The minimum direct gap of WMoO6 (single layer) was to be brought to 2.1 eV, within 0.1 eV, by choice of the biaxial strain in its plane. The runs used LDA in SIESTA. No runs were possible between or beyond the listed settings, which were -1.5, -0.75, 0, +0.75 and +1.5 %.

At 0 %, the first run gave 1.8 eV. The value was too low. With only one run, the direction was unknown, so a second run followed at -0.75 %, giving 1.7 eV. The last two runs, joined by a straight line, met the target near +2.25 %. The next run used +1.5 %, as near as was available, and gave 2.1 eV. With this the target was reached within the tolerance. The search took three runs in total.